**Selecting from crystals of space group C2/c by minimum direct gap**

This brief records a search among 13 crystals of space group C2/c for a minimum direct gap of 2.89 eV (tolerance 0.20 eV). Each candidate is calculated in turn with VASP 6.6.1 at the mBJ level. Prior to these calculations, all structures were relaxed using r2SCAN. For all candidates, the mean atomic mass is available in advance, as follows.

| candidate | mean atomic mass (u) |
|---|---|
| AgSbS2 | 73.44 |
| YBiO4 | 60.31 |
| Al2SiO5 | 20.26 |
| LuScSi2O7 | 35.28 |
| TaPO5 | 41.70 |
| NaMgAlO3 | 20.38 |
| YTaO4 | 55.64 |
| Ag3AsS3 | 70.67 |
| LuAlSi2O7 | 33.65 |
| YSc2N3 | 36.81 |
| VAg3O4 | 54.82 |
| NaMgAlSe3 | 51.87 |
| LuYSi2O7 | 39.28 |

In earlier results for crystals of space group C2/c, the mean atomic mass and the minimum direct gap mostly move in opposite directions, so that a higher mean atomic mass tends to accompany a smaller minimum direct gap. This informs the choice of candidate.

1. The search starts with LuAlSi2O7, and the result is 6.21 eV.
2. Being too high, the last result points to a higher mean atomic mass. YBiO4, with 60.31 u, is calculated next and gives 2.13 eV.
3. On a linear estimate from the last two results, a mean atomic mass of roughly 55.34 u is required. The nearest remaining candidate is YTaO4, at 55.64 u, which yields 5.45 eV.

The search is concluded without success. On the evidence so far, and following the rule that directed the search, a mean atomic mass between 55.64 u and 60.31 u would be required. No candidate yet untried lies in that interval. The result nearest to it was 2.13 eV, obtained for YBiO4.